Which of the crystals that contain tantalum meets a set mean nearest-neighbour distance

Target: a mean nearest-neighbour distance of 2.737 Å, within 0.030 Å, from a pool of 11 crystals that contain tantalum. Each run covers one candidate, using AM05 in SIESTA.

Below, every candidate appears with its known mean atomic mass.

| candidate | structure | mean atomic mass (u) |
|---|---|---|
| TaBiSe4 | Cmmm | 117.6 |
| Ti3Ta3Si2C4 | P3m1 | 65.9 |
| TaAg3 | Cu3Au type | 126.1 |
| LiTaO3 | R-3 | 47.2 |
| HfTa3C4 | Pm-3m | 96.2 |
| TiTaSi | Pnma | 85.6 |
| HfTaVC3 | Imm2 | 74.4 |
| Ta2NbV2CrC4 | Pm | 65.7 |
| TaNb3N4 | C2 | 64.5 |
| Sr2TaSnO6 | P4/mmm | 57.1 |
| TaRuPb2O6 | Pmm2 | 79.2 |

For crystals that contain tantalum, earlier results mostly pair a higher mean atomic mass with a larger mean nearest-neighbour distance. Candidates are picked with this in mind. For TaAg3, the first candidate, the result is 2.892 Å. The value lies above the target. Next is HfTa3C4, whose mean atomic mass of 96.2 u is lower, and it gives 2.235 Å. The linear estimate from the last two results is a mean atomic mass of about 119.0 u. TaBiSe4, with 117.6 u, is nearest among those left and gives 2.606 Å. In short, no crystal was found for the target of 2.737 Å after three runs. Judging by the results and the search rule, the mean atomic mass should lie between 117.6 u and 126.1 u, and no candidate left untried lies there. The closest so far is TaBiSe4's 2.606 Å.